Finding the pressure that gives ZnPb2TeS2 (I4mm) a chosen change in volume per atom

Using PET-OMAD-S in UPET 0.3.1, we look for the pressure at which ZnPb2TeS2 (I4mm) reaches a change in volume per atom of −8.71 %, allowing a deviation of 0.40 %. We cannot choose the setting freely, because runs are possible only at 1.5, 3, 4.5 and 6 GPa.

Our first run is at 1.5 GPa. It gives −3.35 %. Since the first run, made at the end of the range, gave a value that was too high, every setting that could lower it lies on the same side. We take 4.5 GPa next and find −8.59 %. Since this lies within the tolerance, no further runs are needed. In total the search took two runs.